The following question is considered: which of 12 crystals that contain ruthenium has a density of states near the Fermi level of 0.45 states/eV per atom, within 0.02 states/eV per atom? The density of states near the Fermi level is obtained with LDA in Quantum ESPRESSO, one candidate after another. Relaxation of the crystal structures had been carried out with r2SCAN before the present calculations were made.

The mean atomic mass of each candidate is already known and is listed in the table below.

```
candidate	structure	mean atomic mass (u)
TiRuGe	P-62m	73.86
Ba2HfRuO6	P4/mmm	65.02
RuB2	Pmmn	40.90
Hf2Ru3N5	I4/mmm	73.02
Al2CoRu	P4/mmm	53.49
ZrHfRuN3	P3m1	68.80
TiAgRuW	P4mm	110.16
Al4NiCuRhRu	Pmm2	54.27
TiAlNiRu	P4mm	58.65
TiRuCN	R3m	43.74
Ru3Mo2	P3m1	99.02
CoRu	CsCl type	80.00
```

In earlier results for crystals that contain ruthenium, the density of states near the Fermi level mostly rises with the mean atomic mass, a higher mean atomic mass going with a higher density of states near the Fermi level. This trend guides the selection.

The first candidate is Hf2Ru3N5, for which a density of states near the Fermi level of 0.67 states/eV per atom is obtained.

This result is too high, so a crystal with a lower mean atomic mass is taken next: Ba2HfRuO6, with a mean atomic mass of 65.02 u. It gives 0.46 states/eV per atom.

Since this value lies within the tolerance, the crystal is identified as the one that was sought, two runs having been made in all.